We want the biaxial strain in its plane at which GaInSe2 (single layer) has a mean nearest-neighbour distance of 2.5879 Å, within 0.0020 Å. The calculations for this are done with PBEsol in VASP 6.6.1. We can only run the calculations at the following settings: 0, +1, +2 and +4 %. Values in between are not available.

At 0 %, the first calculation gives 2.5537 Å. The current result is too low. We can use what we know, namely that stretching a crystal usually moves its atoms apart, to pick +2 % as the next setting. It gives 2.5710 Å. With a straight line through the two latest results, we expect the target near +4.0 %. The nearest setting we have is +4 %, and there we get 2.5888 Å. This falls within the tolerance, so the search is finished.